To find the pressure that brings the mean nearest-neighbour distance of YSc2Al2GaN6 (C2) to 2.0949 Å (within 0.0008 Å), I ran a series of PET-OMat-S+D3(BJ) calculations in UPET. For this I'm restricted to runs at 0, 2, 4 and 6 GPa.

I started at 6 GPa and got 2.0837 Å. The current value is too low. I went to 2 GPa because pressure usually brings the atoms closer together, and that run returned 2.0924 Å. From a linear estimate on the last two runs, the target should be at about 0.9 GPa. I went with 0 GPa, the nearest option, and it gives 2.0963 Å. The target of 2.0949 Å lies between the results for 0 GPa and 2 GPa, which are neighbouring settings, but neither result is within the tolerance. The closer one is 0 GPa, with 2.0963 Å. A straight line between the two results reaches the target at about 0.7 GPa.